Which of 10 crystals of space group P-3m1 that contain phosphorus has a Debye temperature of 686 K, within 8 K? The Debye temperature is calculated with PET-OMat-S in UPET, one candidate at a time. Before starting, look at the volume per atom of the candidates, which earlier calculations provide:

| candidate | volume per atom (Å³) |
|---|---|
| TiMnP2 | 14.515 |
| NiMoP2 | 13.543 |
| VCrP2 | 12.758 |
| MnMoP2 | 13.559 |
| Nb4BP2N | 13.974 |
| Zr2PC | 15.662 |
| NiWP2 | 13.652 |
| NaLi2LaP2 | 19.220 |
| Ta2NbP3 | 16.284 |
| MgVAsP | 17.005 |

For crystals of space group P-3m1 that contain phosphorus, the volume per atom and the Debye temperature mostly move in opposite directions in earlier results, with a larger volume per atom going with a lower Debye temperature. The choice below follows this.

First, NiMoP2 is calculated, giving 543 K. With the value below the target, VCrP2 is chosen for its smaller volume per atom of 12.758 Å³. It yields 690 K. This crystal matches the target of 686 K within the tolerance, so it is the one we were looking for.